Search for a target longitudinal speed of sound among crystals of space group Amm2 that contain germanium

The aim is to find, among 12 crystals of space group Amm2 that contain germanium, one with a longitudinal speed of sound of 5.756 km/s within 0.100 km/s. Candidates are calculated one after the other with PET-MAD-S 1.6 in UPET. The table below gives the known mean atomic mass of every candidate.

```
candidate   mean atomic mass (u)
Ta2Si3Ge                   86.46
Ge7C                       65.05
W2Si3Ge                    87.43
Mo2SiGe3                   72.98
ZrTiGe2                    71.09
SiGe4SnPb2                106.46
PdPtGe                    124.71
W2SiGe3                   102.28
Mo2Si3Ge                   58.13
Ge7Pb                      89.45
WMoSiGe3                   87.63
HfTiGe2                    92.90
```

Since earlier results for crystals of space group Amm2 that contain germanium mostly pair a higher mean atomic mass with a lower longitudinal speed of sound, the candidates are chosen accordingly. The search begins with HfTiGe2. Its longitudinal speed of sound is 4.346 km/s. Below the target, the search moves to a lower mean atomic mass and takes Mo2SiGe3 (72.98 u). This gives 6.676 km/s. From a straight line through the two latest results, the target corresponds to a mean atomic mass of roughly 80.85 u. Among the remaining crystals, Ta2Si3Ge (86.46 u) is closest. Its result is 5.803 km/s. This crystal satisfies the tolerance and is the one looked for, and the search concludes after three runs.